Question: at which share of I replaced by Cl does the mean nearest-neighbour distance of K2Na2I2O (I4/mmm) reach 2.43 Å, within 0.01 Å? Calculations with r2SCAN in the unnamed code answer it. Runs are possible only at 0, 25, 50, 75 and 100 %.

At 0 %, the first result is 2.60 Å. The opening run takes an extreme setting. Its value comes out too high, so only the settings on one side stay in play. Next is 50 %, which gives 2.51 Å. A straight line through the last two runs reaches the target near 94 %. The nearest available setting is 100 %, which gives 2.43 Å. This meets the target of 2.43 Å within the tolerance, and the search stops.